This section searches 10 crystals that contain cobalt for a Fermi velocity of 2.36 ×10⁵ m/s, with a tolerance of 0.02 ×10⁵ m/s. We compute the Fermi velocity of one candidate after another with BLYP in VASP. We take the crystal structures from relaxations carried out beforehand with PBEsol.

Before any calculation, we have the mean atomic mass of every candidate, as follows.

| candidate | structure | mean atomic mass (u) |
|---|---|---|
| Co3Rh | Cu3Au type | 69.93 |
| FeCoCuPd | Pmmm | 71.19 |
| MnFeCoPd | Pmmm | 69.03 |
| InCo2Cu | Cm | 74.06 |
| FeCoPdIr | Pmmm | 103.35 |
| Co2NiCu | Cm | 60.03 |
| CoPdSn2 | P-3m1 | 100.69 |
| FeCoAuPd | Pmmm | 104.54 |
| Co2CuPt | Cm | 94.12 |
| MnFeCoPt | Pmmm | 91.20 |

Within crystals that contain cobalt, a crystal with a higher mean atomic mass mostly also has a higher Fermi velocity, according to earlier results. The choice of the next candidate rests on this.

We begin with MnFeCoPt, which gives 2.60 ×10⁵ m/s. This result is too high, so we turn to a crystal with a lower mean atomic mass: InCo2Cu, whose mean atomic mass is 74.06 u. It gives 2.37 ×10⁵ m/s. With this crystal the search reaches its goal. It takes two runs in all.